**How the biaxial strain in the (100) plane changes the density of Ti5Mo2C3N4 (Imm2)**

The target is a density of 6.33 g/cm³ for Ti5Mo2C3N4 (Imm2). A deviation of up to 0.03 g/cm³ is acceptable. We change the biaxial strain in the (100) plane and calculate with PET-OMAD-S in UPET 0.3.1. Only the following settings can be chosen for a run: -3, -1.5, 0, +1.5 and +3 %.

The first run is at +3 %. It gives 6.18 g/cm³.

The current value is too low. Here the physics helps, since stretching a crystal usually lowers its density. The next setting is therefore 0 %. It gives 6.43 g/cm³.

Let us use a straight line through the last two results. It suggests about +1.2 %. The closest setting we can run is +1.5 %. The result there is 6.31 g/cm³.

That is what we wanted. The target of 6.33 g/cm³ is reached within the tolerance, and the search ends after three runs.